For WMoSe4 (P-6m2), the goal is a band gap of 1.690 eV within 0.005 eV, and the biaxial strain in the (0001) plane that gives it is sought through B3PW91 calculations in PySCF. Before these calculations, all structures were relaxed with PBE+D3(BJ). The available settings were limited to 0, +0.75, +1.5 and +2.25 %.

Starting at +0.75 %, the calculation gives 1.701 eV.

This is too high, and one run does not show which way to go, so a second run is made at +1.5 %. It gives 1.688 eV.

With this value inside the tolerance, the search stops after two runs.